Goal: a band gap of 4.62 eV ± 0.20 eV among 16 crystals of space group C2. Candidates are calculated one by one (PBE, CP2K 2026.2). All structures had been relaxed with PBEsol first. Already available for all candidates is the mean atomic mass:

| candidate | mean atomic mass (u) |
|---|---|
| W3Si5Ge | 85 |
| TaNb3Sb4 | 118 |
| YInSi2O7 | 34 |
| HfTiSi6O16 | 27 |
| Zn2Al3InSe8 | 68 |
| Y4TaNb2SbO16 | 46 |
| Tl2CuAgSn4P8 | 81 |
| TaNb3Bi4 | 162 |
| LiAgP2Se6 | 65 |
| LuYSi2O7 | 39 |
| Hf3Si3N8 | 52 |
| HfCdSi2O7 | 42 |
| Fe2TeSO8F2 | 31 |
| HfTiSi2Ge2 | 71 |
| Si3SnO8 | 28 |
| Ga3In2As2N3 | 63 |

Among crystals of space group C2, a higher mean atomic mass has mostly gone with a smaller band gap in earlier results, and the choice follows this. Start with Si3SnO8: 3.64 eV. Below the target, so a lower mean atomic mass is needed: HfTiSi6O16, at 27 u, gives 4.52 eV. The result meets 4.62 eV within the tolerance, and this crystal is the one looked for.